## What pressure gives MgZn2O3 (R3) the lattice parameter c we want?

The question here is which pressure brings the lattice parameter c of MgZn2O3 (R3) to 15.1118 Å, within 0.0300 Å. We answer it with PBEsol calculations in VASP 6.6.1. Only 0, 5, 10 and 15 GPa are available as settings for the runs.

The first run, at 0 GPa, gives 15.5343 Å. Physics gives a clear hint here, since pressure usually shortens the lattice parameters. As the value so far is too high, the next step is 5 GPa, which yields 15.3290 Å. The linear estimate from the last two runs is about 10.3 GPa. The nearest setting to that is 10 GPa, and the run there gives 15.1308 Å. This is close enough to the target of 15.1118 Å, and the search stops.